Adjustment of strain along [110] under uniaxial stress to reach a prescribed mean nearest-neighbour distance for PbTiO3 (P4mm)

Sought is the strain along [110] under uniaxial stress at which PbTiO3 (P4mm) has a mean nearest-neighbour distance of 1.9903 Å, within 0.0010 Å. Calculations with PBEsol in Quantum ESPRESSO 7.5 are used. The settings available for runs are limited to 0, +1.5, +3 and +4.5 %.

A first run is made at +4.5 %, giving 2.0169 Å. It is known that stretching a crystal usually moves its atoms apart. With the current value too high, +1.5 % was therefore chosen next, and 2.0006 Å was obtained. The linear estimate based on the last two runs is -0.4 %. Taking the nearest available setting, 0 %, yields 1.9905 Å. With this, 1.9903 Å is matched within the tolerance after three runs, and the search is closed.